Finding the biaxial strain in the (001) plane at which Zn2SiO4 (I-42d) reaches a given volume per atom

Consider Zn2SiO4 (I-42d). Calculations with PET-OMat-S in UPET are used to find the biaxial strain in the (001) plane at which its volume per atom equals 11.929 Å³, to within 0.010 Å³. Runs are available only at -1.5, -0.75, 0, +0.75 and +1.5 %, and no intermediate settings may be used.

At 0 %, the starting point, the result is 11.811 Å³.

At this stage the value is too low. It is known that stretching a crystal usually gives it more volume, and so the setting +1.5 % should bring the value closer to the target. The run gives 11.931 Å³.

The result lies within the tolerance, and the search for 11.929 Å³ is complete after two runs.

Interpolation between the calculated points puts the setting for exactly 11.929 Å³ at roughly +1.475 %.